# Pressure as a control on the lattice parameter b of Ni3Cu3Sn2 (Pm)

At which pressure would the lattice parameter b of Ni3Cu3Sn2 (Pm) come to 4.2539 Å, within 0.0030 Å? We answered this with PBEsol runs in VASP. The available runs covered 0, 2.5, 5 and 10 GPa and no other settings.

A first run at 10 GPa gave 4.1877 Å.

The result so far was too low. It is known that pressure usually shortens the lattice parameters, so 5 GPa was chosen next and gave 4.2191 Å.

Following a straight line through the previous two runs to about −0.5 GPa, we ran at the nearest setting, 0 GPa, and obtained 4.2536 Å.

The value was within the tolerance, which ended the search.